Using the unnamed code with PBEsol, I determine which of 12 crystals that contain antimony has a density of 4.58 g/cm³, to within 0.20 g/cm³, by calculating one candidate after another.

Known beforehand is the mean atomic mass of each candidate, as listed here:

```
candidate       structure  mean atomic mass (u)
In4GeSb2S           I-42m                100.94
Mg6AgSb              Amm2                 46.93
GaIn7Sb7N              Cm                108.74
Al4Ga2Sb3AsP2          Pm                 62.46
Al5GaIn2Sb4As4         P1                 76.31
Al2Ga3InSb6            Cm                 92.38
InAgAuSb             P3m1                135.35
La2Sb              I4/mmm                133.19
NaCo4Sb12            Im-3                101.17
GaInSb2             P-4m2                107.02
InAu2Sb             P-6m2                157.63
LuYNi2Sb2           P-4m2                104.13
```

Earlier results for crystals that contain antimony show that those with a higher mean atomic mass mostly have a higher density. I use this to guide the choice of the next candidate. Run 1: InAgAuSb, with a density of 10.01 g/cm³. The last value is too high. I continue with Al4Ga2Sb3AsP2, whose mean atomic mass of 62.46 u is lower, and get 4.18 g/cm³. Linear estimate from the last two results: the target at a mean atomic mass near 67.46 u. The closest remaining candidate is Al5GaIn2Sb4As4, with 76.31 u, and it yields 4.57 g/cm³. With this crystal the target is met, and I end the search after three runs.